Among 9 films that contain titanium, we want the one that reaches a density of states near the Fermi level of 1.3 states/eV per atom, within 0.1 states/eV per atom. We compute the density of states near the Fermi level with PBE in Quantum ESPRESSO 7.5, one crystal after another.

Earlier calculations already give the mean nearest-neighbour distance of each candidate, so we list them here.

```
candidate,crystal structure,film,mean nearest-neighbour distance (Å)
TiSi(010),Pnma,9.1 Å,2.4603
HfTi4N5(001),I4/m,6.5 Å,2.0709
TiC(001),rock salt,13.0 Å,2.1262
TiCo(110),CsCl type,12.7 Å,2.5172
Ti2ZnPd(110),P4mm,4.5 Å,2.5943
Ti3Nb(10-10),–,"11 Å, Nb at the surface",2.6263
ZrTi3N4(11-20),R-3m,7.7 Å,2.0473
TiVWN3(010),Amm2,5.7 Å,2.0231
Ti2SiGe(100),C2/m,11.1 Å,2.6284
```

Among films that contain titanium, a larger mean nearest-neighbour distance mostly goes with a higher density of states near the Fermi level, judging by earlier results. That guides our choice here.

We start with TiSi(010), and its density of states near the Fermi level comes out at 0.6 states/eV per atom. Too low. We move to a larger mean nearest-neighbour distance and take Ti3Nb(10-10), whose mean nearest-neighbour distance is 2.6263 Å. It gives 1.3 states/eV per atom. This crystal fits 1.3 states/eV per atom, and the search ends here after two runs.